We seek the pressure at which LaAlO3 (R-3c) has a volume per atom of 10.63 Å³, to within 0.03 Å³. The volume per atom is calculated with PET-OMAD-S using UPET 0.3.1. Consider only 0, 3, 6, 9 and 12 GPa, since runs at any other setting are not possible here.

A first calculation at 0 GPa gives 10.97 Å³. With the value too high, the next setting is chosen on the side indicated by the fact that pressure lowers the volume per atom. This is 6 GPa, and the result is 10.64 Å³. Since this agrees with the target 10.63 Å³ within the tolerance, the search stops here.